At which biaxial strain in its plane does the mean nearest-neighbour distance of W3MoSe6S2 (single layer) come to 2.4913 Å, within 0.0020 Å? Calculations with PET-OMat-S in UPET answer this. Runs are available only at the following settings: -3, -1.5, 0, +1.5 and +3 %.

At 0 %, the starting point, the result is 2.4807 Å.

At this point the value is too low. We know that stretching a crystal usually moves its atoms apart. Following that, the next choice is +1.5 %, and the result is 2.4905 Å. That is within the tolerance, so the search ends here.